Tuning the volume per atom of In2O3 (R-3c) by biaxial strain in the (0001) plane

Using PET-OMAD-S in UPET 0.3.1, we search for the biaxial strain in the (0001) plane that gives In2O3 (R-3c) a volume per atom of 12.900 Å³, within 0.020 Å³. Calculations were possible only at -1, 0, +1 and +2 %.

The search begins at 0 %, with a result of 12.784 Å³.

The value so far is too low. Since stretching a crystal usually gives it more volume, the next setting should lie on the side that corrects this, so we try +2 %, which gives 13.016 Å³.

Going by a straight line through the last two runs, the target lies at about +1.0 %. So the next run is at +1 %, the nearest possible setting, which gives 12.894 Å³.

The result is within the tolerance, so the search is complete after three runs in total.